Searching crystals that contain tantalum for a given phonon-limited resistivity at 300 K

The question here is which of 10 crystals that contain tantalum reaches a phonon-limited resistivity at 300 K of 9.0 μΩ cm, within 2.0 μΩ cm. Candidates are calculated one after the other with PBEsol, using the unnamed plane-wave code. The table below lists the Fermi velocity of each candidate, taken from earlier calculations.

```
candidate   structure  mean Fermi velocity (×10⁵ m/s)
TaVW2          P4/mmm                           5.932
Ta3W           P4/mmm                           5.728
TiTaMo2          P2/m                           3.993
TaW              Cmmm                           6.618
Ta3Nb          P4/mmm                           5.197
TaPt3      Cu3Au type                           2.571
TaVC2             R3m                           3.437
TaMo             Cmmm                           7.006
Ta2V           I4/mmm                           4.047
TaSiC2           P3m1                           3.354
```

Within crystals that contain tantalum, previous results show an opposite trend between the two properties: as the Fermi velocity increases, the phonon-limited resistivity at 300 K mostly decreases. The next candidate is chosen with this in mind.

The search begins with Ta2V, which gives 22.7 μΩ cm. To bring the result down, the search picks a crystal with a higher Fermi velocity: Ta3Nb (5.197 ×10⁵ m/s). It gives 14.4 μΩ cm. By a linear estimate from the last two results, the target corresponds to a Fermi velocity near 5.945 ×10⁵ m/s. The closest remaining candidate is TaVW2 (5.932 ×10⁵ m/s), which yields 6.4 μΩ cm. Drawing a straight line through the last two points gives a Fermi velocity of roughly 5.693 ×10⁵ m/s for the target, and the nearest remaining candidate, Ta3W (5.728 ×10⁵ m/s), yields 10.2 μΩ cm. With this result the search is complete. It took four runs in total.